We have 9 crystals of three elements and want one whose minimum optical phonon frequency is 11.2 cm⁻¹, give or take 1.0 cm⁻¹. The minimum optical phonon frequency is calculated with BLYP+D3 in SIESTA 5.4.2, one candidate at a time.

Each candidate's mean atomic mass is known in advance, and the list is below.

\begin{tabular}{lr}
\hline
candidate & mean atomic mass (u) \\
\hline
MgCdCl4 (C2/m) & 46 \\
CdHgCl4 (C2/m) & 76 \\
ZnCd2Te3 (Cm) & 112 \\
Zn5TeC2 (P-62m) & 60 \\
Sr2I3Br (P3m1) & 106 \\
Al2InBi3 (P3m1) & 133 \\
ZnCdCl4 (C2/m) & 53 \\
GaInSb2 (P3m1) & 107 \\
Ca2I3Br (P3m1) & 90 \\
\hline
\end{tabular}

Among crystals of three elements, a higher mean atomic mass has mostly gone with a lower minimum optical phonon frequency in earlier results, so that is our guide here. First up is CdHgCl4, with a minimum optical phonon frequency of 37.5 cm⁻¹. The value is too high, so we went for ZnCd2Te3, which has a higher mean atomic mass of 112 u. It gives 11.4 cm⁻¹. This is the one we were looking for, found after two runs.